Screening crystals of space group P-6m2 that contain silver by maximum zone-centre phonon frequency without LO shift

Among 11 crystals of space group P-6m2 that contain silver, we look for a maximum zone-centre phonon frequency without LO shift of 281.4 cm⁻¹, with a tolerance of 7.0 cm⁻¹. The maximum zone-centre phonon frequency without LO shift is calculated with r2SCAN in the unnamed plane-wave code, one crystal after another.

The mean atomic mass is already known for every candidate and is listed below.

```json
[
  {"candidate": "Ag3Rh", "mean atomic mass (u)": 107},
  {"candidate": "InAg2Au", "mean atomic mass (u)": 132},
  {"candidate": "TiAl2Ag", "mean atomic mass (u)": 52},
  {"candidate": "TiGa2Ag", "mean atomic mass (u)": 74},
  {"candidate": "Cu3Ag3Sn2", "mean atomic mass (u)": 94},
  {"candidate": "TlAgTe", "mean atomic mass (u)": 147},
  {"candidate": "Cu2AgSn", "mean atomic mass (u)": 88},
  {"candidate": "Ag2AuSn", "mean atomic mass (u)": 133},
  {"candidate": "AgAu2Sn", "mean atomic mass (u)": 155},
  {"candidate": "Al3Ag", "mean atomic mass (u)": 47},
  {"candidate": "TiAgPt2", "mean atomic mass (u)": 136}
]
```

Earlier results for crystals of space group P-6m2 that contain silver show that those with a higher mean atomic mass mostly have a lower maximum zone-centre phonon frequency without LO shift. This guides the choice of candidates.

The first candidate is AgAu2Sn, and its maximum zone-centre phonon frequency without LO shift comes out as 146.3 cm⁻¹.

Too low, so we pick a lower mean atomic mass. For Cu3Ag3Sn2, with 94 u, we get 185.5 cm⁻¹.

We need a higher value, so we choose Al3Ag with its lower mean atomic mass of 47 u. It gives 327.4 cm⁻¹.

From the last two results, a linear estimate suggests a mean atomic mass of about 62 u. We take TiAl2Ag, the nearest remaining crystal at 52 u, and get 333.8 cm⁻¹.

The rule of thumb fails for TiAl2Ag, whose result lies further from the target. So the mean atomic mass is only part of the story, and we go on. We need a lower value, so we choose TiGa2Ag with its higher mean atomic mass of 74 u. It gives 277.0 cm⁻¹.

This crystal meets the target of 281.4 cm⁻¹, so the search stops after five runs.